# On the strain along [100] under uniaxial stress at which Al2Cu (I4/mmm) attains a prescribed density

At what strain along [100] under uniaxial stress does the density of Al2Cu (I4/mmm) come to 4.407 g/cm³, within a tolerance of 0.004 g/cm³? This is settled by calculations at the PBE level in CP2K. Calculations are, however, available only at -2, -1, 0, +1 and +2 %, so the answer must be drawn from these settings alone.

We begin at 0 %, which gives 4.426 g/cm³. It is known that stretching a crystal usually lowers its density. As the result obtained so far is too high, the search moves accordingly to +2 %, where the value is 4.386 g/cm³. Taking the last two results to lie on a straight line gives an estimate of about +1.0 %, and the run is made at the nearest available setting, +1 %. It gives 4.407 g/cm³. The result lies within the tolerance, so no further runs are needed.